**Crystals of space group Immm: identification of a crystal with a target Sommerfeld coefficient**

Among 10 crystals of space group Immm, one with a Sommerfeld coefficient of 5.47 mJ/(K²·mol of atoms) (tolerance 0.10 mJ/(K²·mol of atoms)) is sought. Each candidate is calculated in turn at the PBEsol+DMFT level in w2dynamics 1.1.5 on the bands of Quantum ESPRESSO 7.5. All calculations used geometries relaxed beforehand with r2SCAN. DMFT describes the paramagnet at 600 K.

Values of quasiparticle mass enhancement for each candidate, from earlier calculations, are listed below.

| candidate | mass enhancement |
|---|---|
| V3GeS8 | 2.021 |
| Pd2Mo | 1.153 |
| PdRh2 | 1.277 |
| PtRh2 | 1.193 |
| VPt2 | 1.263 |
| Sr2CuS3 | 1.002 |
| TiV3S8 | 1.406 |
| NiRh2 | 1.453 |
| PtRu2 | 1.178 |
| Rh2Ru | 1.211 |

Earlier results for crystals of space group Immm show that those with a larger quasiparticle mass enhancement mostly have a larger Sommerfeld coefficient. This guides the choice of candidates.

The first candidate is Sr2CuS3. Its Sommerfeld coefficient comes out as 0.29 mJ/(K²·mol of atoms). Too low. Moving to a larger quasiparticle mass enhancement, the next run is NiRh2 (quasiparticle mass enhancement 1.453), with a result of 5.43 mJ/(K²·mol of atoms). The result matches the target, which identifies this crystal as the one sought and ends the search.